The formation energy of crystals that contain cadmium and the search for a target value

In this section I try to find which of 11 crystals that contain cadmium has a formation energy of −1.3123 eV/atom to within 0.0400 eV/atom, calculating the formation energy of one candidate after another with MACE-MPA-0 in MACE. The following table summarises the volume per atom of each candidate as known from earlier calculations.

```
candidate           volume per atom (Å³)
YCd4SbO4 (P4/mmm)                  18.71
Cd3Te2Se (P-6m2)                   27.37
MgCdSeS (P3m1)                     26.70
Mg2ZnCdS4 (P4mm)                   18.43
CdHg3Te2S2 (Cmm2)                  31.80
Cd2AsI (R-3m)                      28.00
EuCd2SbAs (P-3m1)                  27.84
Cd3Pb (Cu3Au type)                 25.58
CdCu2SiO4 (Ama2)                   12.60
Zn2Cd3O5 (I4/mmm)                  12.38
Cd3HgSe2S2 (P3m1)                  28.44
```

Previous results for crystals that contain cadmium reveal a tendency for a larger volume per atom to accompany a higher formation energy, and the candidates were chosen with this in mind. The first candidate is EuCd2SbAs, whose formation energy comes out as −0.5618 eV/atom. The value is above the target, so the search moves to a candidate with a smaller volume per atom. This is Mg2ZnCdS4, whose volume per atom is 18.43 Å³, and it gives −0.9402 eV/atom. Since the result is too high, I chose a crystal with a smaller volume per atom next, namely CdCu2SiO4 (12.60 Å³), and it gives −1.3133 eV/atom. Since this result lies within the tolerance, this crystal is the one being looked for, and the search was complete after three runs.